Which pressure puts the volume per atom of NaLiICl (R3m) at 24.3 Å³, allowing 0.1 Å³ either way? Runs with PBE in VASP 6.6.1 provide the answer. Runs were possible at a fixed set of values, namely 0, 0.5, 1 and 2 GPa.

A first run at 0 GPa returns 25.5 Å³.

A known effect guides the next step: pressure lowers the volume per atom. The value so far is too high. So the search moves to 1 GPa. That run gives 24.4 Å³. With 24.4 Å³ at 1 GPa, the target of 24.3 Å³ is met. Two runs were needed in all.